Calculations with rSCAN (VASP 6.6.1) were used to establish which strain along [001] under uniaxial stress brings the minimum direct gap of GeSn3O8 (Cmmm) to 1.316 eV, with a tolerance of 0.010 eV. Structural relaxation had been carried out separately with PBE, prior to the calculations reported here. Only the settings -3, -2, -1 and 0 % were accessible in the calculations.

The first run, at −3 %, gives 1.478 eV.

At the outermost setting the value already exceeded the target, which leaves settings on one side only. Of these, −1 % is run next, with a result of 1.318 eV. The result meets the target of 1.316 eV within the tolerance, which ends the search.